This section asks what pressure brings the lattice parameter a of BaHfAl2O6 (P4/mmm) to 3.6350 Å. A tolerance of 0.0050 Å applies, and the calculations use PET-MAD-S 1.6 in UPET. No settings other than 0, 5, 10 and 20 GPa can be run.

Starting at 0 GPa, the calculation returns 3.7344 Å. So far the value is too high. The relevant fact is that pressure usually shortens the lattice parameters. Accordingly, 5 GPa is tried next. Its result is 3.7071 Å. A straight line through the last two runs reaches the target at about 18.2 GPa. The nearest available setting is 20 GPa, which gives 3.6383 Å. This result is within the tolerance. No further run is needed.